Calculations with LDA in SIESTA 5.4.2 are used to locate the biaxial strain in the (001) plane at which the mean nearest-neighbour distance of WClO2 (P4/mmm) equals 2.0133 Å to within 0.0010 Å. Runs are available only at -0.8, 0, +0.8 and +1.6 %.

The first run, at 0 %, gives 2.0035 Å. The last result is too low. Given that stretching a crystal usually moves its atoms apart, the search continues with +1.6 %. The result there is 2.0234 Å. A straight line through the last two runs reaches the target at about +0.79 %. The nearest available setting, +0.8 %, gives 2.0133 Å. The search is complete after three runs, since this value is within the tolerance.